Using PBE0@PBE in GPAW 26.7.0, candidates among 13 crystals of space group R3m that contain oxygen are calculated one by one until one has a minimum direct gap within 0.100 eV of 2.824 eV. All structures come from an earlier relaxation with PBE, a different method. Known in advance is the mean atomic mass of every candidate:

<table>
<tr><th>candidate</th><th>mean atomic mass (u)</th></tr>
<tr><td>CaPt3PbO8</td><td>74</td></tr>
<tr><td>BaSnO2</td><td>72</td></tr>
<tr><td>SrCaPt3O8</td><td>65</td></tr>
<tr><td>CsLiNb2O6</td><td>42</td></tr>
<tr><td>CaSnO2</td><td>48</td></tr>
<tr><td>CsClO3</td><td>43</td></tr>
<tr><td>K2TaNbO6</td><td>45</td></tr>
<tr><td>Li2ZrAlBO6</td><td>22</td></tr>
<tr><td>SrSnO2</td><td>60</td></tr>
<tr><td>CaMgPt3O8</td><td>60</td></tr>
<tr><td>SrZrO3</td><td>45</td></tr>
<tr><td>KNbO3</td><td>36</td></tr>
<tr><td>LiNbO3</td><td>30</td></tr>
</table>

Guide for the choice: in earlier results for crystals of space group R3m that contain oxygen, the minimum direct gap is mostly smaller where the mean atomic mass is higher. The first candidate is KNbO3, with a minimum direct gap of 5.860 eV. Too high. Next is BaSnO2, chosen for its higher mean atomic mass of 72 u, and it gives 3.869 eV. Above the target: a higher mean atomic mass is needed, and CaPt3PbO8, at 74 u, gives 2.761 eV. That matches the target of 2.824 eV, and the search stops after three runs.